At which strain along [1-100] under uniaxial stress does the volume per atom of Zr3Hf2C5 (R-3m) reach 12.421 Å³, within 0.005 Å³? We answer this with calculations using PBEsol in VASP. Runs can be done at -1.5, -1, -0.5 and 0 %, and at no other setting.

Starting at 0 %, the calculation gives 12.528 Å³. At this point the result is too high. It is known that stretching a crystal usually gives it more volume. Applying this, the next setting is -0.5 %, and the run gives 12.492 Å³.

A straight line through the last two runs reaches the target at about -1.49 %. The nearest available setting is -1.5 %, and it gives 12.421 Å³. This is within the tolerance, so the search ends.